# Picking a crystal from crystals that contain oxygen to match a set band gap

Here I look among 12 crystals that contain oxygen for one with a band gap of 4.5 eV within 0.1 eV, calculating each candidate in turn with HSE06@PBE in GPAW 26.7.0. All structures were first relaxed with PBE, and I used them as they were.

Known in advance is the mean atomic mass of each candidate, as follows.

| candidate | structure | mean atomic mass (u) |
|---|---|---|
| Rb2Sn2O3 | R-3m | 65 |
| LaYMgO4 | I4mm | 45 |
| SiGeSn2O8 | Imm2 | 39 |
| SiSn3O8 | P2/m | 43 |
| Mg6Al3GaO12 | Cm | 22 |
| Ba2NbBiO6 | Amm2 | 67 |
| In2SiGeO7 | Pm | 40 |
| CsAsH2O4 | P2_1/m | 34 |
| Al3NO3 | R-3m | 20 |
| Hf2S3O | P2_1 | 78 |
| BaPbSO | R3m | 98 |
| LiAlW2O8 | P2 | 44 |

Earlier results for crystals that contain oxygen show that those with a higher mean atomic mass mostly have a smaller band gap. I use this to choose the next candidate.

The first candidate is CsAsH2O4. Its band gap is 5.7 eV.

Too high. I move to a higher mean atomic mass and choose LaYMgO4 (45 u), which gives 4.5 eV.

This crystal is the answer, and I need no further candidates.